### The biaxial strain in the (0001) plane that gives BeO (wurtzite) a chosen volume per atom

At which biaxial strain in the (0001) plane does the volume per atom of BeO (wurtzite) reach 6.78 Å³? A deviation of 0.01 Å³ is allowed. The runs use PBEsol in VASP 6.6.1. The settings at which a calculation may be performed are restricted to -1.5, -1, -0.5 and 0 %.

The first result is 6.89 Å³. It comes from the run at 0 %.

So far the result was too high. It is known that stretching a crystal usually gives it more volume. That pointed to -1 % as the next setting. The run gave 6.78 Å³. The target is met within the tolerance. That ends the search after two runs.